We look for a crystal among 10 films with (010) faces that contain tellurium with a surface energy of 0.09 J/m². A result within 0.01 J/m² counts. Each candidate is calculated on its own with SevenNet-0 in SevenNet 0.13.0. The following table gives the mean nearest-neighbour distance of every candidate, taken from earlier calculations.

| candidate | crystal structure | film | mean nearest-neighbour distance (Å) |
|---|---|---|---|
| Ge6TeSe5(010) | Cm | 17.8 Å | 2.6011 |
| GaInTeS2(010) | Imm2 | 15.0 Å | 2.4245 |
| Zn5HgTe6(010) | Cm | 13.0 Å | 2.6539 |
| GeSn2Te2Se(010) | P2_1/m | 6.5 Å | 2.7828 |
| FeTe2(010) | Pnnm | 12.5 Å | 2.5058 |
| Te(010) | Pm-3m | 9.1 Å | 3.0279 |
| Ge2Sb2Te5(010) | Cm | 9.0 Å | 2.8241 |
| Cd5Te4Se(010) | R3m | 9.3 Å | 2.7595 |
| Zn2CrTe3(010) | Imm2 | 19.8 Å | 2.6641 |
| Pb5Te3Se2(010) | C2/m | 9.5 Å | 3.0951 |

The choice was guided by earlier results for films with (010) faces that contain tellurium. In that group, those with a larger mean nearest-neighbour distance mostly have a lower surface energy. First we calculate GaInTeS2(010). It gives 0.32 J/m². This is too high. So we pick a crystal with a larger mean nearest-neighbour distance: Cd5Te4Se(010), with 2.7595 Å. It gives 0.16 J/m². Since the result is too high, we look for a larger mean nearest-neighbour distance. Ge2Sb2Te5(010) has 2.8241 Å. Its result is 0.09 J/m². That matches the target of 0.09 J/m² within the tolerance. The search ends with this crystal.